Out of 14 films that contain gadolinium, we want the one with a maximum atomic spin moment of 6.807 μB, within 0.020 μB. Candidates are calculated in turn with PBEsol, using the unnamed code.

The table shows the mean nearest-neighbour distance of every candidate, taken from earlier calculations.

```
candidate           crystal structure                     film  mean nearest-neighbour distance (Å)
GdPt3(111)                          –   9 Å, Gd at the surface                               2.8266
GdZrPt6(111)                        –   9 Å, Zr at the surface                               2.7764
GdYGe2(010)                      Amm2                    4.3 Å                               2.7262
GdCd(110)                   CsCl type                   21.0 Å                               3.1930
Gd2SeO2(10-11)                  P-3m1                   12.0 Å                               2.3375
LiGdSe2(11-20)                   R-3m                    8.1 Å                               2.6198
Gd2O3(11-20)                    P-3m1                    5.6 Å                               2.2008
GdScO3(001)                      Pnma                    5.4 Å                               2.0614
Gd10Y5Au3Te12(001)                  –   9 Å, Gd at the surface                               2.9287
GdS(110)                    rock salt                    7.8 Å                               2.7123
Eu3Gd2O5(110)                       –   9 Å, Gd at the surface                               2.3679
GdGaO3(001)                      C2/m                   11.6 Å                               1.9422
Gd2SO2(0001)                        –   12 Å, S at the surface                               2.4363
Li3Gd2Ag5(110)                      –  11 Å, Gd at the surface                               2.8162
```

We can use what is known for films that contain gadolinium. In earlier results, those with a larger mean nearest-neighbour distance mostly had a larger maximum atomic spin moment, so that is how we pick.

The first candidate is GdPt3(111), and its maximum atomic spin moment comes out as 6.930 μB. Too high. We move to a smaller mean nearest-neighbour distance and take Gd2SO2(0001), with 2.4363 Å, which gives 6.856 μB. The linear estimate from the last two results is a mean nearest-neighbour distance of about 2.1779 Å. Of those left, Gd2O3(11-20) is nearest at 2.2008 Å: 6.849 μB. Since that is too high, we choose GdScO3(001), with a smaller mean nearest-neighbour distance of 2.0614 Å, and obtain 6.796 μB. So this crystal is the one we were looking for.